### Finding the pressure at which Li5BrCl4 (I4/mmm) reaches a target change in volume per atom

Here the pressure is varied until the calculated change in volume per atom of Li5BrCl4 (I4/mmm) lies within 0.700 % of −21.853 %. All runs use PBEsol in the unnamed code. Calculations are limited to a fixed set of settings, namely 4, 8, 12 and 16 GPa.

The initial run is made at 8 GPa and returns −15.389 %.

Because the result is too high and one run cannot tell which way to go, 4 GPa is tried as a second setting, giving −9.270 %.

A straight line through the last two runs reaches the target at about 12.2 GPa. The nearest available setting is 12 GPa, which gives −19.944 %.

The value approached the target but did not reach it, so the next run is made further along, at 16 GPa, giving −23.526 %.

No available setting meets the tolerance. The target of −21.853 % lies between the results of the neighbouring settings 12 GPa and 16 GPa, but both miss it by too much. Of the two, 16 GPa comes closest with −23.526 %, and linear interpolation places the target at roughly 14.1 GPa.

The following table gathers the runs from the preceding steps, kept in the order in which they were made.

```
pressure (GPa)	change in volume (%)
8	-15.389
4	-9.270
12	-19.944
16	-23.526
```